The task is to find the pressure at which ScAlIn2O6 (R3) has a mean nearest-neighbour distance of 1.954 Å, within 0.003 Å. The runs use PET-OMat-S in UPET. The set of possible settings is fixed. It consists of 0, 5, 10 and 15 GPa.

A first calculation at 0 GPa yields 2.007 Å. Because pressure usually brings the atoms closer together and the current value is too high, the next setting to try is 5 GPa. This yields 1.987 Å. From the last two runs, a straight line puts the target at about 13.3 GPa. At 15 GPa the value is 1.954 Å. The tolerance is met. The search stops here.